**Finding the strain along [001] under uniaxial stress that gives ZrHfO4 (P-4m2) the volume per atom we want**

At what strain along [001] under uniaxial stress does the volume per atom of ZrHfO4 (P-4m2) reach 11.29 Å³, to within 0.01 Å³? In this example we answer that question with PW91 calculations in Quantum ESPRESSO. You cannot pick any setting you like, though. A run can be carried out at -3, -2, -1 and 0 % only.

A first run at 0 % returns 11.38 Å³. At the moment the value is too high. It helps to recall that stretching a crystal usually gives it more volume. Following this, we choose −2 %, and the result is 11.21 Å³. The last two runs define a straight line, which crosses the target near −1.1 %. The closest setting on offer is −1 %. It gives 11.29 Å³. This is near enough to 11.29 Å³, so we stop after three runs.

The runs discussed above are collected in the table below, in the order in which they were carried out.

\begin{tabular}{lr}
\hline
strain (\%) & volume per atom (Å³) \\
\hline
0 & 11.38 \\
-2 & 11.21 \\
-1 & 11.29 \\
\hline
\end{tabular}